We look for the biaxial strain in the (001) plane at which the band gap of TiO2 (I4_1/amd) reaches 2.59 eV, within 0.02 eV, using r2SCAN in VASP. Before these calculations, the crystal structures were relaxed with PBE. The available settings are -1.2, 0, +1.2 and +2.4 %, and runs are limited to these.

First, at +2.4 %: 2.27 eV. Because the first run already sat at one end of the range and came out too low, the search can only move to one side. With +1.2 %, the result is 2.36 eV. The linear estimate from the last two runs is about -1.9 %. At -1.2 %, the nearest setting available, the result is 2.60 eV. That is close enough to the target of 2.59 eV, and the search stops here.